This search looks through 14 sheets that contain iodine for a band gap of 1.532 eV, within 0.100 eV. I ran PBE calculations in CP2K 2026.2 for one candidate after another.

The mean nearest-neighbour distance of each candidate is known from earlier calculations and is listed below.

```
candidate	mean nearest-neighbour distance (Å)
Cd4IBr5Cl2	2.788
Y2CIBrN	2.195
La2CIBrN	2.305
LuBiI6	3.021
VIBrO	2.161
TaNbIn2P4I4	2.633
SnPbI4	3.246
Cd2I2BrCl	2.837
BaSrI2F2	2.892
ZnSnI4	2.963
NaScI4	2.943
RhIr3As4I4	2.583
In4ICl3	2.933
SnI2	3.235
```

I guide the choice by a trend seen in earlier results for sheets that contain iodine: those with a larger mean nearest-neighbour distance mostly have a larger band gap.

Starting candidate: VIBrO, result 0.610 eV.

To bring the value up, I picked RhIr3As4I4, with a larger mean nearest-neighbour distance (2.583 Å), and got 0.000 eV.

Contrary to the rule of thumb, RhIr3As4I4 lies further from the target. The mean nearest-neighbour distance is evidently not all that counts, and I went on with further candidates. Since the value falls short of the target, I took ZnSnI4, whose mean nearest-neighbour distance is larger at 2.963 Å. The result was 1.594 eV.

With this result inside the tolerance, I have found the crystal, after three runs.